# Data on CsLuMn2O6 (P-6m2): pressure and the resulting maximum atomic spin moment

The maximum atomic spin moment of CsLuMn2O6 (P-6m2) is to be brought to 2.605 μB, within 0.006 μB, by adjusting the pressure. Each setting is calculated with PBE using GPAW. Calculations are available only at the following settings: 0, 1.5, 3 and 6 GPa.

The search begins at 6 GPa, which gives 2.534 μB. The search proceeds to 3 GPa and obtains 2.603 μB. This follows from the first run, made at the edge of the range, having returned too low a value, which left only one side to explore. That is close enough to 2.605 μB, and no further runs are made. In total two runs were needed.